For Li4Co3OF8 (Cm), the biaxial strain in the (100) plane was sought at which the mean nearest-neighbour distance equalled 1.9755 Å to within 0.0020 Å. The mean nearest-neighbour distance was calculated with r2SCAN using the unnamed code. No settings other than -2, -1, 0, +1 and +2 % could be used for the runs.

The search began at 0 %, where the result was 1.9911 Å. The current value was too high, and because stretching a crystal usually moves its atoms apart, the search turned to the side this implied. At -2 % the result was 1.9715 Å. The target lay between the results at -2 % and 0 %, so the next run was made at -1 %, between the two. It gave 1.9817 Å. The search therefore found no suitable setting. Of the two neighbouring settings -2 % and -1 %, whose results lay on either side of the target of 1.9755 Å, -2 % was closer, with 1.9715 Å. Linear interpolation gave an estimate of about -1.6 %.

The following table records every run in the sequence in which it was carried out.

| strain (%) | mean nearest-neighbour distance (Å) |
|---|---|
| 0 | 1.9911 |
| -2 | 1.9715 |
| -1 | 1.9817 |